**Dependence of the band gap of PbTe (rock salt) on thickness of a film with (110) faces**

At what thickness of a film with (110) faces does the band gap of PbTe (rock salt) reach 0.719 eV within 0.020 eV? Runs with LDA in GPAW settle this. Calculations are available only at 4.5, 9, 13.5 and 18.1 Å, so the answer must be chosen from these settings.

In the first run, at 13.5 Å, the value obtained is 0.591 eV. The value is too low so far, and the direction of change is not yet known, so 18.1 Å is tried next. The result is 0.544 eV.

The last step went the wrong way, so the next run is on the other side, at 9 Å. It gives 0.706 eV. This agrees with the target of 0.719 eV within the tolerance, so the search ends after three runs.

A complete list of the runs, in the order they were made, appears in the table below.

```json
[
  {"thickness (Å)": 13.5, "band gap (eV)": 0.591},
  {"thickness (Å)": 18.1, "band gap (eV)": 0.544},
  {"thickness (Å)": 9, "band gap (eV)": 0.706}
]
```